To locate the biaxial strain in the (001) plane at which Ga2In6Te3Se5 (Pm) attains a volume per atom of 29.7 Å³ within 0.1 Å³, we performed r2SCAN+D3(BJ) calculations in GPAW 26.7.0 at several settings. Only the settings -2, -1, 0, +1 and +2 % are admissible in the runs, which means that the search proceeds over these values alone.

At +2 %, the starting point of the search, the result is 31.2 Å³. As the current result is too high and stretching a crystal usually gives it more volume, the search continues on the side this indicates, with +1 %. That run gives 30.9 Å³. Fitting a straight line to the last two results suggests a setting of about -3.0 %. The run at -2 %, which is closest to this estimate, gives 29.7 Å³. The target of 29.7 Å³ is thus met within the tolerance, which concludes the search.